## Search over biaxial strain in the (0001) plane for the density of Co5CuPt2 (P3m1)

At which biaxial strain in the (0001) plane does the density of Co5CuPt2 (P3m1) reach 12.904 g/cm³, within 0.020 g/cm³? Calculations with PBEsol in VASP 6.6.1 answer this. Values are available at 0, +0.5, +1 and +1.5 %. Other settings have no entries.

First run: at 0 %, 12.954 g/cm³.

The last value was too high. It is known that stretching a crystal usually lowers its density. The next run therefore uses +1 %, and the result is 12.789 g/cm³.

A linear estimate places the target at about +0.30 %. So the next run is at +0.5 %, which gives 12.869 g/cm³.

There is no setting within the tolerance. The target, 12.904 g/cm³, lies between the results for 0 % and +0.5 %. No other setting falls between these two. Of the two, +0.5 % is closer, with 12.869 g/cm³. A linear estimate for the target is about +0.29 %.